The volume per atom of ZrNbN2 (P4/mmm) as a function of biaxial strain in the (001) plane: locating a target value

We want to find the biaxial strain in the (001) plane at which ZrNbN2 (P4/mmm) has a volume per atom of 10.782 Å³, to within 0.040 Å³. The calculations are done with PET-OMat-S in UPET 0.3.1. For this question, only the settings -4.5, -3, -1.5 and 0 % are open to us in the runs.

We start at 0 % and obtain 11.570 Å³. Known from physics: stretching a crystal usually gives it more volume. With the current value too high, the search moves to -3 % and obtains 11.045 Å³. A straight line through the two latest points gives about -4.5 %. We run the nearest available setting, -4.5 %, and get 10.795 Å³. With this, the target of 10.782 Å³ is met within the tolerance, and the search stops.

All of the runs discussed so far are gathered below, in the order in which they were made.

```
strain (%)	volume per atom (Å³)
0	11.570
-3	11.045
-4.5	10.795
```